# Which biaxial strain in the (11-20) plane gives GaN (wurtzite) the desired band gap

Target: a band gap of 1.62 eV for GaN (wurtzite), within 0.02 eV. Setting: biaxial strain in the (11-20) plane. Method: PBEsol in Quantum ESPRESSO 7.5. Calculations are available only at -1.6, -0.8, 0, +0.8 and +1.6 %.

A first run at 0 % yields 1.90 eV.

The value lies above the target. A second run, at +0.8 %, gives 1.76 eV and shows the direction.

A straight line through the last two points meets the target near +1.60 %. We take +1.6 %, the nearest setting, which gives 1.62 eV.

The run at +1.6 % gives 1.62 eV and meets the target.

Below, the runs appear in the order in which they were carried out.

| strain (%) | band gap (eV) |
|---|---|
| 0 | 1.90 |
| 0.8 | 1.76 |
| 1.6 | 1.62 |